Using LDA in FLEUR, I looked for the pressure at which the band gap of CaMg2Sb2 (P-3m1) equals 0.582 eV to within 0.005 eV. I used crystal structures that had already been relaxed with PBEsol. I could only run the calculations at 0, 1, 2 and 3 GPa, so the answer has to come from those settings.

My first run, at 0 GPa, gives 0.692 eV. At the edge of the available range, the first setting gives a value above the target. The search is thus restricted to one side. Setting 1 GPa is tried next and yields 0.654 eV. Drawing a straight line through the last two results, I expect the target near 2.9 GPa. I ran the closest available setting, 3 GPa, and got 0.582 eV. Since this is within the tolerance, there was no need for another run.